Aim: find the strain along [001] under uniaxial stress at which HfSeS (P2_1/m) has a volume per atom of 23.140 Å³, within 0.020 Å³. Method: SevenNet-l3i5+D3(BJ), run in SevenNet. Runs are possible only at -1.6, -0.8, 0, +0.8 and +1.6 %.

The first run, at 0 %, gives 23.100 Å³. +1.6 % is tried next because the value so far is too low and stretching a crystal usually gives it more volume. The result is 23.289 Å³. With the target between the results at 0 % and +1.6 %, the run at +0.8 % comes next and gives 23.195 Å³. No setting meets the tolerance. The target of 23.140 Å³ lies between the results for 0 % and +0.8 %, which are neighbouring settings, but neither is close enough. The nearer is 0 %, at 23.100 Å³. A straight line between the two results reaches 23.140 Å³ at about +0.34 %.